This record covers a search among 13 crystals of space group P-3m1 for a maximum zone-centre phonon frequency without LO shift of 256 cm⁻¹ within 20 cm⁻¹. The maximum zone-centre phonon frequency without LO shift of each candidate was calculated individually, using PET-OMat-S in UPET. Earlier calculations had given the following values of bulk modulus for the candidates.

| candidate | bulk modulus (GPa) |
|---|---|
| Cu2AuSn3 | 74.92 |
| TiMo2N3 | 312.95 |
| MgCd2Se2S | 65.91 |
| Ni3Au5Sn8 | 83.05 |
| TaNb2C3 | 294.02 |
| Zr4In2BO | 91.97 |
| Ta2CrC3 | 255.08 |
| Al6Cu2Pt | 101.92 |
| Hf5TaSi2C4 | 189.42 |
| CoRu2Si6 | 163.11 |
| ZrHfMoN3 | 256.99 |
| In3Ag2 | 52.71 |
| Sm2TeS2 | 58.49 |

The candidates were ordered using a trend found in earlier results for crystals of space group P-3m1: those with a higher bulk modulus mostly had a higher maximum zone-centre phonon frequency without LO shift.

1. A first calculation for Zr4In2BO returned 538 cm⁻¹.
2. Since the value exceeded the target, Sm2TeS2 was chosen for its lower bulk modulus of 58.49 GPa. The result was 266 cm⁻¹.

The requirement was met, and no further crystals were examined.